Which of 8 crystals of two elements has a maximum zone-centre phonon frequency without LO shift of 656.4 cm⁻¹, within 20.0 cm⁻¹? To find out, we calculate the maximum zone-centre phonon frequency without LO shift of one candidate after another with LDA in VASP. Previous calculations have established the volume per atom of each candidate. These values are collected here.

| candidate | structure | volume per atom (Å³) |
|---|---|---|
| SnS | rock salt | 23.05 |
| TiO2 | I4_1/amd | 11.08 |
| CsCl | CsCl type | 31.41 |
| Ag2Au | CdI2 type | 16.24 |
| SrO | rock salt | 16.38 |
| ZrN | rock salt | 11.62 |
| HfO2 | Pca2_1 | 10.65 |
| Ag3Hg | Cu3Au type | 17.02 |

Earlier results for crystals of two elements show that those with a larger volume per atom mostly have a lower maximum zone-centre phonon frequency without LO shift. This guides the choice of the next candidate. A first calculation, for SrO, yields 219.5 cm⁻¹. To bring the value up, we go to a smaller volume per atom. The candidate HfO2, at 10.65 Å³, gives 751.7 cm⁻¹. From a linear estimate through the last two results, the target lies near a volume per atom of 11.68 Å³. The closest remaining candidate is ZrN, at 11.62 Å³, which gives 512.4 cm⁻¹. This is too low, so a crystal with a smaller volume per atom is next: TiO2, whose volume per atom is 11.08 Å³. It gives 642.6 cm⁻¹. It matches the target of 656.4 cm⁻¹ within the tolerance, and the search stops after four runs.